Here I try to find, out of 8 crystals of space group P4_2/nmc, one whose mean nearest-neighbour distance is 2.2242 Å within 0.0200 Å. Each candidate is calculated separately with LDA in GPAW.

The mean atomic mass of each candidate is already known and is listed below.

| candidate | mean atomic mass (u) |
|---|---|
| ZrS2 | 51.78 |
| GeS2 | 45.58 |
| ZrO2 | 41.07 |
| HfO2 | 70.16 |
| HfS2 | 80.87 |
| HfSe2 | 112.14 |
| TiO2 | 26.62 |
| ZrSe2 | 83.06 |

Earlier results for crystals of space group P4_2/nmc show that those with a higher mean atomic mass mostly have a larger mean nearest-neighbour distance. I used this to choose among the candidates.

My first calculation is for TiO2 and gives 1.8822 Å. That is too low, so I take a crystal with a higher mean atomic mass next: ZrS2, with 51.78 u. It gives 2.5180 Å. A linear estimate from the last two results points to a mean atomic mass near 40.15 u. The closest remaining candidate is ZrO2, at 41.07 u, which gives 2.0530 Å. From a straight line through the last two points, the target should lie at a mean atomic mass of about 45.01 u. Among the remaining crystals, GeS2 at 45.58 u is closest. It gives 2.2344 Å. This crystal meets the target of 2.2242 Å, which ends the search.